You wanted to know at which biaxial strain in the (010) plane Mg2As2O7 (C2/m) has a volume per atom of 12.244 Å³, to within 0.030 Å³. I ran PET-OMat-S in UPET at several settings to find out. For the setting itself, the options are limited to -3, -1.5, 0, +1.5 and +3 %.

I started at 0 %, which gave 12.314 Å³.

With the current value too high, and given that stretching a crystal usually gives it more volume, the sensible next step was −1.5 %. It produced 12.143 Å³.

Neither of the adjacent settings −1.5 % and 0 % gets within the tolerance, although 12.244 Å³ lies between what they give. The best of them is 0 %, with 12.314 Å³. By linear interpolation the target would be reached at about −0.6 %, which is not one of the available settings.